Finding a target mean nearest-neighbour distance among crystals of three elements

Among 11 crystals of three elements, we looked for one with a mean nearest-neighbour distance of 2.90 Å, within 0.03 Å. The mean nearest-neighbour distance was calculated with MS-PBEl in VASP 6.6.1, candidate by candidate.

For each candidate, the mean atomic mass was known in advance. The table gives it.

| candidate | structure | mean atomic mass (u) |
|---|---|---|
| V2Si3Ge | Amm2 | 43.1 |
| CdPbS2 | P4/mmm | 95.9 |
| Si2N2O | Cmc2_1 | 20.0 |
| Be2TeSe | P-4m2 | 56.1 |
| Ta2WB6 | R-3m | 67.8 |
| TaNbAl6 | P4/mmm | 54.5 |
| HfNi2Si2 | I4/mmm | 70.4 |
| CeSnO4 | P4/nmm | 53.8 |
| NbAlN2 | P3m1 | 37.0 |
| Mo2Si3Ge | Amm2 | 58.1 |
| HfGe2N4 | I-42d | 54.3 |

Earlier results for crystals of three elements showed a pattern. Those with a higher mean atomic mass mostly had a larger mean nearest-neighbour distance. This guided the choice. The first candidate was HfNi2Si2. Its mean nearest-neighbour distance came out as 2.37 Å. This was too low. We picked CdPbS2, with a higher mean atomic mass of 95.9 u. The result was 2.88 Å. This crystal met the target of 2.90 Å. The search ended.